## SiGe5N8 (I-4): minimum direct gap against biaxial strain in the (001) plane

For SiGe5N8 (I-4), the minimum direct gap is to be brought to 3.106 eV within 0.010 eV by choosing the biaxial strain in the (001) plane. Runs use LAK in VASP. Geometries come from an earlier relaxation with PBEsol. The available settings are -0.75, 0, +0.75 and +1.5 %, and no others.

First run at 0 %: the result is 3.025 eV. That is too low, and one run does not show which way to go. A second run at +0.75 % gives 2.933 eV.

A straight line through the two latest points meets the target at roughly -0.66 %. Next is -0.75 %, the nearest available, giving 3.111 eV. The result is within the tolerance. The search is complete after three runs.